Calculations with PBE in GPAW determine at which biaxial strain in the (100) plane the volume per atom of Hf2S3O (P2_1) reaches 19.014 Å³, to within 0.020 Å³. Only the settings -2.4, -1.6, -0.8 and 0 % can be computed.

Starting at 0 %, the value is 19.144 Å³.

The value so far is too high. Since stretching a crystal usually gives it more volume, the next run uses -0.8 %, which gives 19.006 Å³.

That result meets the target of 19.014 Å³ within the tolerance. The search stops after two runs.

Interpolating between the runs places exactly 19.014 Å³ at about -0.754 %.